Finding a target formation energy among crystals of space group I-43d

The task was to find a crystal with a formation energy of -1.0265 eV/atom, within 0.0500 eV/atom, among 8 crystals of space group I-43d. Calculations used PBEsol in CP2K, one crystal after another.

Earlier calculations gave the volume per atom of each candidate. The table lists them.

```
candidate  volume per atom (Å³)
Ge3P4                    20.236
Ba4As3                   35.248
Ge3As4                   22.581
Ba4Sb3                   41.097
Ge3Sb4                   24.672
Ba4Bi3                   43.440
Sn3N4                    15.223
Ge3N4                    11.637
```

For crystals of space group I-43d, earlier data linked volume per atom and formation energy. A larger volume per atom mostly came with a lower formation energy. That guided which candidate we tried. We started with Ge3N4. It gave -0.0894 eV/atom. That was too high. So a crystal with a larger volume per atom came next: Ge3Sb4, with 24.672 Å³. It gave 0.1948 eV/atom. Ge3Sb4 did not follow the rule. Its result moved away from the target. Volume per atom alone did not decide the outcome. We continued. Being too high, this points towards a larger volume per atom. The candidate Ba4Sb3, with a volume per atom of 41.097 Å³, gives -1.0375 eV/atom. This was the one. It met the target of -1.0265 eV/atom, and the search ended after three runs.